The task is to find the pressure at which TiSiC2 (P3m1) has a minimum optical phonon frequency of 87.4 cm⁻¹, within 0.8 cm⁻¹. The runs use PBE in Quantum ESPRESSO. Runs can be made only at 0, 3, 6, 9 and 12 GPa. Settings in between cannot be run.

First run: 0 GPa, giving 95.1 cm⁻¹.

A value that is too high at an end setting leaves one direction open. The search takes that direction. 3 GPa gives 91.3 cm⁻¹.

From the last two runs, a straight line puts the target at about 6.1 GPa. At 6 GPa the value is 87.4 cm⁻¹.

The result is close enough to the target 87.4 cm⁻¹. No further run is needed.